## Search among crystals of space group Cm for a given minimum direct gap

Question: which of 11 crystals of space group Cm has a minimum direct gap of 0.8 eV, within 0.1 eV? The minimum direct gap is calculated with LDA in VASP, one candidate at a time. The calculations used structures previously relaxed with PBEsol.

For all candidates the mean atomic mass is available in advance, as listed below.

```
candidate     mean atomic mass (u)
MgZn3O4                      35.56
ZnBe2CdTe3Se                 82.20
AlGaO3                       28.94
GeSnTe2                     111.63
AlGaIn2P4                    56.28
Ge2SnSe3                     83.48
MgZn3Hg2Se6                  91.29
Ca5CdO6                      34.07
LaScTa2O8                    56.15
Al3GaO6                      24.67
Ga2InN3                      49.38
```

For crystals of space group Cm, earlier results indicate that the minimum direct gap is mostly smaller when the mean atomic mass is higher. This is used to select candidates.

Run 1: MgZn3O4, minimum direct gap 1.3 eV.

This is too high, so a crystal with a higher mean atomic mass is next: Ga2InN3, with a mean atomic mass of 49.38 u. It gives 0.8 eV.

This crystal satisfies the tolerance for the target value 0.8 eV, which ends the search after two runs.